We look for the biaxial strain in the (001) plane that brings the volume per atom of RbMnF3 (cubic perovskite) to 16.336 Å³ (tolerance 0.020 Å³), using PBE in GPAW. Runs are possible only at 0, +0.8, +1.6 and +2.4 %.

The first try uses 0 % and yields 15.879 Å³. The value so far is too low. Since stretching a crystal usually gives it more volume, the next run uses +0.8 %. It gives 16.032 Å³.

The last two runs, joined by a straight line, point to about +2.39 %. The next run, at +2.4 %, the nearest available setting, gives 16.349 Å³. The result is close enough to the target of 16.336 Å³. The search stops here.